# Selecting from point defects in crystals that contain oxygen by change in volume per atom

This section identifies which of 11 point defects in crystals that contain oxygen has a change in volume per atom of 1.7 %, within 0.1 %. We calculated candidates one by one with PBEsol in VASP. For each candidate, the distance to the site's neighbours is known from earlier calculations, as shown in the following table.

```
candidate  crystal structure                                          defect  mean distance to neighbours (Å)
LuAgO2                  R-3m                      Mn-doped, cell of 28 atoms                           1.8671
ZrO2                P4_2/mnm                       N-doped, cell of 24 atoms                           2.1511
ZnSiO3                   R32                      Cu-doped, cell of 40 atoms                           1.9647
BiSbO4                  Cmmm                       F-doped, cell of 24 atoms                           2.0113
AlInCdO4                Imma                      Ga-doped, cell of 28 atoms                           1.9575
HfNbO4                 P-4m2                       Y-doped, cell of 24 atoms                           2.2382
ZrHfGe2O8                I-4                                          25% Ga                           1.8581
IrO2                P4_2/mnm                      Ga-doped, cell of 24 atoms                           1.9719
Hg6Si2O7                C2/m                      Ga-doped, cell of 30 atoms                           1.8327
Mg7ZnO8                 P2/m                       F-doped, cell of 32 atoms                           2.2230
TiO2                    Imma  12.5% N, +3% biaxial strain in the (100) plane                           2.0019
```

We guided the choice by a trend seen in earlier results for point defects in crystals that contain oxygen. Those with a larger distance to the site's neighbours mostly show a larger change in volume per atom.

Ga-doped Hg6Si2O7 was calculated first. It gives -0.1 %.

The result falls short of the target. TiO2 with 12.5% N, with its larger distance to the site's neighbours of 2.0019 Å, gives 1.4 %.

A straight line through the last two results points to a distance to the site's neighbours near 2.0357 Å. The nearest candidate left is F-doped BiSbO4 (2.0113 Å), and it gives 1.9 %.

The search ends here with no result. The distance to the site's neighbours sought lies between 2.0019 Å and 2.0113 Å, as follows from the computed values and the search rule. None of the uncomputed candidates falls in this window. The closest result remains that of F-doped BiSbO4, at 1.9 %, against a target of 1.7 %.